The target is a volume per atom of 10.456 Å³ for YNbGe2O8 (I-4), within 0.007 Å³. The setting to vary is strain along [100] under uniaxial stress. Each run uses PBEsol in VASP. The settings at which a calculation may be performed are restricted to -2, -1, 0, +1 and +2 %.

The search begins at 0 %. There the value is 10.524 Å³. So far the result was too high. It is known that stretching a crystal usually gives it more volume. That pointed to -2 % as the next setting. The run gave 10.460 Å³. The value is close enough to the target. No further runs are needed.